The task is to find the pressure at which CuPd2Sn (P4/mmm) has a lattice parameter c of 3.8033 Å, to within 0.0020 Å. Calculations with r2SCAN, performed in the unnamed plane-wave code, provide the answer. Runs are available at 0, 2, 4 and 6 GPa and at no other settings.

At 0 GPa, the calculation yields 3.8164 Å. It is known that pressure usually shortens the lattice parameters. With the present value too high, the search therefore continues with 4 GPa, and the result is 3.7892 Å. A linear estimate from the last two runs places the target near 1.9 GPa. We therefore run at 2 GPa, the closest setting available, and obtain 3.8022 Å. With this value the target of 3.8033 Å is met within the tolerance, and the search is finished.